The task in this entry is to find the isotropic strain at which the pressure of CdF2 (fluorite) comes to 3.25 GPa, with a tolerance of 0.70 GPa. I use PBE in the unnamed plane-wave code. I can only run calculations at the following settings: -3, -2, -1.5, -1, +0.5, +1, +1.5, +2, +2.5 and +3 %.

The first run, at -1.5 %, gives 4.72 GPa. The value so far is too high. Since compressing the lattice raises the pressure, I move to -1 %, which gives 3.03 GPa. This result lies close enough to 3.25 GPa, and the search ends after two runs. Exactly 3.25 GPa would, by interpolation between the runs, lie at about -1.065 %.